W3MoS8 (Imm2): biaxial strain in the (010) plane required for a given in-plane stress

For W3MoS8 (Imm2), which biaxial strain in the (010) plane gives an in-plane stress of −5.1 GPa within 0.5 GPa? Calculations with GFN1-xTB in tblite decide. Only the settings -2, -1, +1 and +2 % are available for calculation.

Run 1 (−1 %): −2.3 GPa. It is known that more stretching needs more tensile stress. With the value too high, the search moves to −2 %, which gives −4.8 GPa. The result lies within the tolerance around the target −5.1 GPa. The search stops after two runs.